Which of 13 films that contain tin has an ionisation energy of 4.917 eV, within 0.100 eV? To answer this, the ionisation energy is calculated candidate by candidate at the r2SCAN level using VASP. Structural relaxation was carried out beforehand at the PBE level.

For each candidate, the band gap is already available from earlier calculations and is reported below.

| candidate | crystal structure | film | band gap (eV) |
|---|---|---|---|
| Si2GeSnC2(100) | I-4m2 | 3.5 Å | 0.278 |
| Ge2SnTeSe2(11-20) | P3m1 | 4.2 Å | 1.227 |
| SnGeSiC(11-20) | P3m1 | 7.5 Å | 0.332 |
| Ge2SnTe3(010) | Cm | 4.3 Å | 0.636 |
| Zr2SiSnO8(100) | I-4m2 | 10.2 Å | 3.068 |
| Si3SnC4(11-20) | R3m | 8.1 Å | 0.244 |
| ZnSnSb2(110) | I-42d | 9.0 Å | 0.247 |
| SnPbSeS(11-20) | R3m | 4.3 Å | 1.633 |
| Mg2Sn(111) | – | 12 Å, Mg at the surface | 0.448 |
| Cs2SnCl6(100) | Fm-3m | 7.6 Å | 3.319 |
| SnO2(110) | I-42d | 6.2 Å | 2.087 |
| Sn2Pb3SeS4(11-20) | R3m | 8.5 Å | 1.317 |
| GeSnTeS(010) | Cm | 8.4 Å | 1.006 |

Among films that contain tin, previous calculations show that a larger band gap generally accompanies a higher ionisation energy. The selection is informed by this correlation.

For the first candidate, Mg2Sn(111), the calculated ionisation energy is 3.462 eV. The result is below the target, so Sn2Pb3SeS4(11-20), with a larger band gap of 1.317 eV, is calculated next and gives 4.631 eV. From a linear estimate through the last two points, the target should lie at a band gap of approximately 1.530 eV. We therefore calculate SnPbSeS(11-20) (1.633 eV), the nearest remaining candidate, obtaining 4.902 eV. This crystal therefore meets the criterion of 4.917 eV, and the search concludes after three runs.